The aim was to find the biaxial strain in the (001) plane that brings the in-plane stress of PdIrSi2 (Pmn2_1) to −8.4 GPa, within 1.0 GPa. The calculations used PBE in VASP. No setting other than -3, -1.5, +1.5 and +3 % is accessible to the calculations.

The first run, at −3 %, gave −10.7 GPa.
So far the result is too low. It is known that more stretching needs more tensile stress. The search therefore moves to −1.5 %. There the value is −5.1 GPa.
The search ends without a suitable setting. The neighbouring settings −3 % and −1.5 % bracket the target of −8.4 GPa. Both results lie outside the tolerance. The nearer result is −10.7 GPa, obtained at −3 %. Linear interpolation places the target at about −2.4 %.